In search of the right pressure: the lattice parameter b of Co8SiGe3 (Imm2)

My question here is simple: what pressure brings the lattice parameter b of Co8SiGe3 (Imm2) to 9.7940 Å, give or take 0.0100 Å? To find out, I ran MACE-MPA-0 calculations in MACE 0.3.16. I could only run the calculations at 0, 4, 8 and 16 GPa, so the answer has to come from those settings.

The first calculation, at 0 GPa, comes out at 9.9207 Å. So far the value was too high. It is well established that pressure usually shortens the lattice parameters, so the next setting to try was 8 GPa, and it gave 9.8007 Å. This falls within the tolerance, and I stopped there.